We determine the pressure at which the volume per atom of LaCuNCl (R3m) reaches 22.4 Å³ to within 0.1 Å³, using PBE calculations performed with VASP 6.6.1. Runs could be performed exclusively at 0, 1.5, 3 and 6 GPa, and no intermediate settings were considered.

At 0 GPa, the first result is 23.4 Å³. The current value is too high. As pressure lowers the volume per atom, the appropriate next setting is 1.5 GPa, for which the calculation returned 22.9 Å³. A linear estimate from the last two runs gives about 3.0 GPa. The nearest setting that can be used is 3 GPa, yielding 22.4 Å³. This falls within the tolerance, and the search is accordingly concluded.